Among 15 crystals of space group R-3m that contain ruthenium, one with an elastic constant C11 of 453 GPa, within 10 GPa, was sought by calculating candidates in sequence with MACE and MACE-MPA-0. The volume per atom of each candidate is known from earlier calculations and is listed in the following table.

<table>
<tr><th>candidate</th><th>volume per atom (Å³)</th></tr>
<tr><td>TaNbMn2Ru4</td><td>14.971</td></tr>
<tr><td>Al2RuB6</td><td>8.430</td></tr>
<tr><td>CoRuSi4</td><td>14.043</td></tr>
<tr><td>CoNiRu2</td><td>12.583</td></tr>
<tr><td>NiRuSi4</td><td>14.373</td></tr>
<tr><td>FeRuSi4</td><td>14.189</td></tr>
<tr><td>TiRuSi4</td><td>15.338</td></tr>
<tr><td>IrRuSi4</td><td>15.515</td></tr>
<tr><td>Al2Cu3Ru3</td><td>13.559</td></tr>
<tr><td>CuRu</td><td>13.161</td></tr>
<tr><td>AlInCo4Ru2</td><td>13.193</td></tr>
<tr><td>RuMoN2</td><td>10.068</td></tr>
<tr><td>Co2RhRu</td><td>12.754</td></tr>
<tr><td>Fe3Ru3S8</td><td>15.753</td></tr>
<tr><td>Ni3RuSi8</td><td>13.877</td></tr>
</table>

In earlier results for crystals of space group R-3m that contain ruthenium, those with a larger volume per atom mostly had a lower elastic constant C11. I relied on this when choosing the next candidate.

1. I began with AlInCo4Ru2, which gave 317 GPa.
2. With the result too low, a smaller volume per atom was called for, and CoNiRu2 (12.583 Å³) came next, giving 455 GPa.

With this result inside the tolerance, this crystal is the one sought, found after two runs.